Which of 14 crystals of space group Imm2 has a maximum zone-centre phonon frequency without LO shift of 389 cm⁻¹, within 20 cm⁻¹? Candidates are calculated one after another with MACE-MPA-0, run in MACE. Earlier calculations give the following values of volume per atom for the candidates.

| candidate | volume per atom (Å³) |
|---|---|
| Ba3In2S3O3 | 24.211 |
| Hf2Ti2TaN5 | 10.747 |
| TiNbIr2O8 | 11.364 |
| La2AgSi2Pb | 25.459 |
| BaSrSn2Se6 | 29.738 |
| Ni3Pd | 12.170 |
| Ga5Sb4As | 28.565 |
| Zn3SeO2 | 15.280 |
| Sc4GaIn2N7 | 11.655 |
| HfTaWC3 | 11.290 |
| RbLaCuO3 | 15.985 |
| AlGaSbP3 | 23.306 |
| ZrSi2GeO8 | 9.759 |
| In2BAsP2 | 22.013 |

Among crystals of space group Imm2, a larger volume per atom has mostly gone with a lower maximum zone-centre phonon frequency without LO shift in earlier results. The choice is guided by this.

Zn3SeO2 is calculated first. Its maximum zone-centre phonon frequency without LO shift comes out as 425 cm⁻¹. The value lies above the target. A larger volume per atom is therefore sought, and RbLaCuO3, at 15.985 Å³, gives 504 cm⁻¹. The rule of thumb fails for RbLaCuO3: its result lies further from the target. The volume per atom therefore does not decide alone. More candidates follow. To bring the result down, AlGaSbP3 is calculated next, with a larger volume per atom of 23.306 Å³. It gives 402 cm⁻¹. The crystal sought has been found.